At which share of Sc replaced by Al does the band gap of Sc3InN4 (Pmmm) come to 2.76 eV, within 0.10 eV? The following runs with PBE in FLEUR settle this. The geometries used here come from an earlier relaxation with LDA. In this workflow the setting can take the values 0, 33.3, 66.7 and 100 % and nothing in between.

Our first setting is 33.3 %. The result is 0.84 eV. Since the result is too low and a single point says nothing about the direction, we add a run at 100 %, which gives 2.81 eV. Since this is close enough to 2.76 eV, within the tolerance, no further runs are needed. The search took two runs in total. If one interpolates between the runs, 2.76 eV itself falls at about 98.3 %.